Target: an ionisation energy of 5.6 eV, within 0.1 eV. Candidates: 12 films with (110) faces. Each is calculated in turn with PBEsol in VASP 6.6.1. The crystal structures were relaxed beforehand with PBE. Known values of the band gap, from earlier calculations:

| candidate | crystal structure | film | band gap (eV) |
|---|---|---|---|
| GeSe2(110) | I-42d | 12.9 Å | 1.428 |
| Pb2ClOF(110) | Cmme | 8.0 Å | 2.493 |
| Si(110) | diamond | 15.5 Å, H-capped | 0.781 |
| SiO2(110) | C222_1 | 13.2 Å | 1.520 |
| Cd2As2O7(110) | C2/m | 11.1 Å | 1.745 |
| HfSiO4(110) | F-43m | 5.8 Å | 4.561 |
| AlAgSe2(110) | I-42d | 10.7 Å | 1.579 |
| LiInTe2(110) | I-42d | 13.8 Å | 1.561 |
| MgSnPb4S6(110) | P2/m | 10.8 Å | 0.627 |
| BAs(110) | zinc blende | 15.3 Å | 0.230 |
| Na2LiGaAs2(110) | Cmce | 13.9 Å | 0.677 |
| InAs(110) | zinc blende | 8.8 Å | 0.758 |

Earlier results for films with (110) faces show that those with a larger band gap mostly have a higher ionisation energy. This guides the choice of candidate. First: Na2LiGaAs2(110). Result: 4.2 eV. Below the target. Pb2ClOF(110) has a larger band gap, 2.493 eV, and gives 5.6 eV. A match. Search finished after two runs.